The aim is to determine at which pressure the lattice parameter b of BaTi2PbO6 (Amm2) reaches 5.587 Å, within 0.006 Å. This is addressed with calculations at the PBEsol level in VASP 6.6.1. Calculations are available only at 0, 3, 6 and 9 GPa.

At 0 GPa, the starting point, the calculation gives 5.635 Å. Pressure usually shortens the lattice parameters, as is known. As the value so far is too high, the search continues with 3 GPa, which produces 5.588 Å. This lies within the tolerance, and no further runs are required.